Among 16 crystals of space group P-6m2, we looked for a crystal with a maximum atomic spin moment of 0.8 μB, within 0.1 μB. Each candidate was calculated separately with PBE in VASP. All structures used here had first been relaxed with PBEsol.

We started from the density of states near the Fermi level of the candidates, which earlier calculations had already provided, as given below.

| candidate | DOS within 0.2 eV of the Fermi level (states/eV per atom) |
|---|---|
| Sc2CoSiN4 | 0.8 |
| CoPd2RuGe2 | 0.8 |
| Co7Ir | 1.0 |
| Co4GeSn | 1.3 |
| Mn2AlAs3 | 0.7 |
| Y2CrCoO6 | 0.6 |
| Ru4GeSn | 1.4 |
| Sc2MnSiN4 | 0.2 |
| VTl2CS | 0.6 |
| ZnCo3NiCu3 | 0.8 |
| Co3Ge2 | 0.9 |
| FeSbTe2S2 | 0.6 |
| Y2CoNiO6 | 0.7 |
| ScCrInC | 0.8 |
| Co3NiCu3Hg | 0.9 |
| Co2AuSn | 1.1 |

Earlier results for crystals of space group P-6m2 showed that those with a higher density of states near the Fermi level mostly had a smaller maximum atomic spin moment, and this guided the choice of candidates.

Ru4GeSn was taken first, and its maximum atomic spin moment came out at 0.6 μB.

Because the last result was too low, Co4GeSn, with a lower density of states near the Fermi level of 1.3 states/eV per atom, was calculated next and gave 0.8 μB.

This was the crystal we had been looking for, and the search ended there.